# The biaxial strain in the (001) plane at which Hf3AlN (Cmcm) reaches a target density

Which biaxial strain in the (001) plane gives Hf3AlN (Cmcm) a density of 11.393 g/cm³, within 0.020 g/cm³? We address this with PBE calculations in VASP 6.6.1. Calculations are available only at 0, +0.75, +1.5 and +2.25 %.

The first run, at +1.5 %, gives 11.185 g/cm³. The current result is too low. It is known that stretching a crystal usually lowers its density. This points to +0.75 %, which yields 11.292 g/cm³. A straight line through the last two runs reaches the target near +0.04 %. The nearest available setting is 0 %. It gives 11.401 g/cm³. With this result inside the tolerance, the search stops.